Here's the question. At what share of Cd replaced by Mg does the mean nearest-neighbour distance of CdO (zinc blende) reach 2.036 Å, within 0.010 Å? We answer it with MACE-MPA-0+D3(BJ) calculations in MACE 0.3.16. The choices are 0, 25, 50, 75 and 100 %. Those are the only settings we can run.

The first run is at 75 %, and it gives 2.012 Å. The value is too low. To see which way it moves, we need a second run. At 50 % it's 2.043 Å. That is inside the tolerance. We end the search after two runs. If we interpolate between the runs, we'd hit exactly 2.036 Å at about 55.6 %.